The question is simple to state: what thickness of a film with (0001) faces gives ZnSnO3 (R-3) a minimum direct gap of 2.41 eV, to within 0.05 eV? Calculations with PBEsol in CP2K provide the answer. The crystal structures used here had already been relaxed with PBE. For this question, I am limited to 4.8, 9.5, 14.3 and 19.1 Å.

My first run is at 9.5 Å. The result is 1.85 eV. That is too low, and a single run does not tell me which way to go, so I make a second run at 19.1 Å. It gives 1.47 eV.

The last step went the wrong way, so I try 4.8 Å, on the other side. It gives 2.40 eV. This result lies within the tolerance of the target value, so no further run is needed.